**Finding a crystal with a given maximum zone-centre phonon frequency without LO shift among crystals of three elements**

The aim is to find a crystal among 11 crystals of three elements whose maximum zone-centre phonon frequency without LO shift is 81.9 cm⁻¹, accurate to 20.0 cm⁻¹. Candidates are run one at a time with SevenNet-0 in SevenNet. Earlier calculations provide the mean nearest-neighbour distance for every candidate, shown here.

| candidate | structure | mean nearest-neighbour distance (Å) |
|---|---|---|
| NiCu2Pt | P3m1 | 2.547 |
| TaNb2Ru3 | P4/mmm | 2.724 |
| GaAlN2 | R-3m | 2.055 |
| HfTiO4 | I-4m2 | 1.998 |
| Zn3Hg2Se5 | Imm2 | 2.538 |
| Cu5AuBr6 | P3m1 | 2.447 |
| LaLuSn6 | P4/mmm | 3.309 |
| CaZn2O3 | I4/mmm | 2.116 |
| AuPd5Sn2 | Amm2 | 2.805 |
| TiMoC | P3m1 | 2.104 |
| Si2Sb2O7 | Fd-3m | 1.932 |

In earlier work on crystals of three elements, the maximum zone-centre phonon frequency without LO shift has generally been lower where the mean nearest-neighbour distance is larger, so we pick candidates with that in mind. The search begins with GaAlN2, giving 727.7 cm⁻¹. The result is too high. Choosing a larger mean nearest-neighbour distance, we take LaLuSn6, whose mean nearest-neighbour distance is 3.309 Å, and get 84.6 cm⁻¹. This is the crystal we were looking for, so the search ends here.